# Searching nitrogen-doped crystals for a target gap between filled and empty levels

I look among 11 nitrogen-doped crystals for one with a gap between filled and empty levels of 0.263 eV within 0.040 eV, calculating each candidate in turn with PBEsol in GPAW. I list below the change in volume per atom of each candidate, as known from earlier calculations.

```
candidate  crystal structure                                                             defect  change in volume (%)
Si3GeO8                 C2/m                                          N-doped, cell of 36 atoms                   0.6
La2O3                 P6/mmm  N-doped, +2% biaxial strain in the (0001) plane, cell of 30 atoms                   0.4
HfO2                P4_2/mnm                                          N-doped, cell of 24 atoms                   0.8
GeC                     P3m1                                          N-doped, cell of 30 atoms                  -0.1
ZrO2                P4_2/nmc                                          N-doped, cell of 24 atoms                   0.7
Al2CS                    R3m                                          N-doped, cell of 28 atoms                  -1.6
SiO2                      P1                                          N-doped, cell of 24 atoms                   1.1
SiGeO4                  P2_1                                          N-doped, cell of 24 atoms                   0.3
Zn4SiGeO8               P3m1                                          N-doped, cell of 28 atoms                  -0.2
Zn2Sn3O8              P6_3mc                                          N-doped, cell of 26 atoms                   0.2
Zr2HfGeO8                I-4                                          N-doped, cell of 24 atoms                   1.3
```

I chose candidates with this in mind: among nitrogen-doped crystals, earlier results show that the gap between filled and empty levels is mostly larger where the change in volume per atom is larger.

For N-doped Zr2HfGeO8, the first candidate, I get 0.958 eV.

That is too high, so I take a crystal with a smaller change in volume per atom next: N-doped GeC, with -0.1 %. It gives 0.000 eV.

The last two results, joined by a straight line, suggest a change in volume per atom of about 0.3 %. I take N-doped SiGeO4 (0.3 %) as the nearest candidate left and get 0.950 eV.

The result is too high. I move to a smaller change in volume per atom and try N-doped Zn2Sn3O8 (0.2 %), which gives 0.245 eV.

This is the crystal I was looking for.